The question: which of 12 crystals that contain antimony has a mean nearest-neighbour distance of 3.22 Å, within 0.03 Å? The mean nearest-neighbour distance is calculated with PET-OMat-S in UPET, one candidate at a time. We already know the mean atomic mass of every candidate. It is listed below:

<table>
<tr><th>candidate</th><th>structure</th><th>mean atomic mass (u)</th></tr>
<tr><td>Ga2InSbP2</td><td>Imm2</td><td>73.00</td></tr>
<tr><td>Al3Ga3Sb4As2</td><td>Pm</td><td>77.25</td></tr>
<tr><td>Sr2AgAuSb2</td><td>P-6m2</td><td>120.60</td></tr>
<tr><td>TaSbS2</td><td>P-6m2</td><td>91.71</td></tr>
<tr><td>Li3SbTe4</td><td>Cmmm</td><td>81.62</td></tr>
<tr><td>BiSb</td><td>P4/mmm</td><td>165.37</td></tr>
<tr><td>LaCeSb2Te2</td><td>P4mm</td><td>129.62</td></tr>
<tr><td>Al2In3Sb5</td><td>I-4m2</td><td>100.72</td></tr>
<tr><td>AlIn2Sb3</td><td>C222</td><td>103.65</td></tr>
<tr><td>AlGa5Sb3As3</td><td>R3</td><td>80.47</td></tr>
<tr><td>Ga3In2SbAs4</td><td>Cm</td><td>86.03</td></tr>
<tr><td>GdNiSb</td><td>half-Heusler</td><td>112.57</td></tr>
</table>

We know something from earlier results. In crystals that contain antimony, the mean nearest-neighbour distance is mostly larger when the mean atomic mass is higher. The search uses this.

We start with Li3SbTe4. The result is 3.06 Å.

Below the target, so we move to a higher mean atomic mass. Al2In3Sb5 (100.72 u) yields 2.79 Å.

This goes against the rule of thumb: Al2In3Sb5 lies further from the target. The mean atomic mass alone does not decide the outcome. We go on. We are below the target. We pick a crystal with a higher mean atomic mass. That is LaCeSb2Te2, with 129.62 u, and it gives 3.20 Å.

The target was 3.22 Å. This crystal meets it, so the search stops here.